# Looking through crystals of space group R32 for a set value of formation energy

Aim: find among 14 crystals of space group R32 one whose formation energy is −2.5449 eV/atom, within 0.1000 eV/atom. Candidates are run one by one with r2SCAN in VASP 6.6.1.

The mean nearest-neighbour distance of each candidate is known from earlier calculations:

```
candidate,mean nearest-neighbour distance (Å)
CsBe2BO3F2,1.623
RbBe2BO3F2,1.604
MgHfAl2O6,1.901
Ta3C2N,2.253
Mg5Au,3.006
BaAl2SnO6,1.990
SrHfFe2O6,2.009
KBe2BO3F2,1.591
KBe2BH2O3,1.552
CdSiO3,1.892
Ba3Al3Si2Ge,2.854
BaAl2B2O7,1.564
LaYGa2O6,2.041
KBe2BCl2O3,1.780
```

Previous results suggest that, for crystals of space group R32, the formation energy is mostly higher where the mean nearest-neighbour distance is larger. Candidates are picked with this in mind.

A first run on SrHfFe2O6 returns a formation energy of −2.4387 eV/atom. As the result is above the target, the next candidate should have a smaller mean nearest-neighbour distance. MgHfAl2O6, at 1.901 Å, comes out at −3.3137 eV/atom. A straight line through the last two results puts the target at a mean nearest-neighbour distance of about 1.996 Å. Of those left, BaAl2SnO6 (1.990 Å) is nearest, and it gives −2.6125 eV/atom. This crystal meets the target of −2.5449 eV/atom, so no further candidates need checking.